To find out which pressure gives BaF2 (fluorite) a lattice parameter a of 6.023 Å, within 0.010 Å, we carry out a series of PBEsol calculations in GPAW. Calculations are available only at the following settings: 0, 2.5, 5, 7.5 and 10 GPa.

We begin at 0 GPa and obtain 6.164 Å. The value so far is too high. Since pressure usually shortens the lattice parameters, the next setting to try is 2.5 GPa, which gives 6.088 Å. A straight line through the last two runs reaches the target at about 4.6 GPa. The nearest available setting is 5 GPa, which gives 6.023 Å. This is close enough to 6.023 Å to end the search, which took three runs in total.